The question is which share of Sc replaced by La gives ScAs (rock salt) a bulk modulus of 93.32 GPa, to within 1.00 GPa. I answered it with PBEsol calculations in VASP. Runs are only available at 0, 25, 50, 75 and 100 %.

The first run, at 25 %, gives 81.25 GPa. That is too low, and one run doesn't tell which way to go, so I tried 50 %: 75.87 GPa.

That made it worse, so the next run is at 0 % on the other side, giving 92.91 GPa. That is within the tolerance, so the search stops here.

All runs, in the order they were made:

```
share replaced (%)  bulk modulus (GPa)
25                               81.25
50                               75.87
0                                92.91
```